The task was to find the strain along [001] under uniaxial stress at which the density of Pd2RhIr (C2/m) reached 15.102 g/cm³, within 0.010 g/cm³. This was determined with PBEsol calculations in VASP. No runs could be made outside the settings -3, -2, -1 and 0 %.

Run one was done at 0 % and gave 14.959 g/cm³.

Because stretching a crystal usually lowers its density, and because the value so far was too low, the search continued with -1 %. This run gave 15.015 g/cm³.

By linear estimate from the two latest runs, the target lay near -2.6 %. The next run used -3 % and gave 15.122 g/cm³.

The runs at -3 % and -1 % fell on either side of the target. The intermediate setting -2 % gave 15.070 g/cm³.

No setting met the tolerance. The target of 15.102 g/cm³ lay between the results for the neighbouring settings -3 % and -2 %, but neither result was close enough. The closest was -3 %, with 15.122 g/cm³. Linear interpolation between the two put the target at about -2.6 %.